Which of 14 crystals that contain tin has a Young's modulus of 116 GPa, within 7 GPa? Candidates are run in turn with MACE-MPA-0+D3(BJ) in MACE. Starting point: mean nearest-neighbour distance per candidate, from earlier calculations.

```
candidate	structure	mean nearest-neighbour distance (Å)
ZnCdSn2O6	R3	2.076
SnO2	rutile	2.074
HfSn3Se3S5	Pm	2.597
Hf2Sn2Se3S5	Cm	2.588
Ga8GeSnO16	P-1	1.881
Li4Sn2SO5	Cm	1.990
PtSnS4	P2/m	2.435
Li4Sn2S5O	Cm	2.240
VSnS4	P3m1	2.470
Na2ZnSnO4	P-1	2.170
CaSn3Se2S2	P4/mmm	2.930
TiSnSe2S2	P3m1	2.545
CaSn3Se3S	Pm-3m	2.958
SiSn3O8	Immm	1.908
```

For crystals that contain tin, earlier results link a larger mean nearest-neighbour distance to a mostly lower Young's modulus. The next candidate is chosen on that basis.

The first candidate is SnO2. Its Young's modulus comes out as 222 GPa.

Above target. The next candidate, Hf2Sn2Se3S5, has a larger mean nearest-neighbour distance of 2.588 Å and returns 54 GPa.

Fitting a straight line to the last two results gives a mean nearest-neighbour distance near 2.398 Å. PtSnS4, with 2.435 Å, is closest among those left and returns 72 GPa.

A straight line through the two latest points meets the target near a mean nearest-neighbour distance of 2.061 Å, so ZnCdSn2O6 (2.076 Å) is chosen. Result: 118 GPa.

That matches the target of 116 GPa, so this crystal is the one sought. The search is complete after four runs.